Among 11 crystals of space group R-3c, one with a volume per atom of 15.59 Å³, within 0.10 Å³, is sought. Calculations use PBE+U in VASP 6.6.1, one candidate per run.

Candidates and their mean atomic mass, known beforehand:

| candidate | mean atomic mass (u) |
|---|---|
| Ca3CrGaO6 | 31 |
| Ba3LaNiO6 | 64 |
| Ca3CoBiO6 | 44 |
| ScMnCd3O6 | 48 |
| Sr3CrFeO6 | 42 |
| CaCr2B2O7 | 23 |
| Ba3ScNiO6 | 56 |
| Ba3YNiO6 | 60 |
| Ba3NiIrO6 | 69 |
| Sr3VAuO6 | 55 |
| BaMnC2O6 | 31 |

In earlier results for crystals of space group R-3c, the mean atomic mass and the volume per atom mostly rise together. A candidate with a higher mean atomic mass is therefore expected to have a larger volume per atom.

Ca3CoBiO6 is calculated first and gives 12.87 Å³. The value is too low. Ba3NiIrO6, whose mean atomic mass is higher at 69 u, gives 15.59 Å³. This is close enough to 15.59 Å³. The crystal sought has been found after two runs.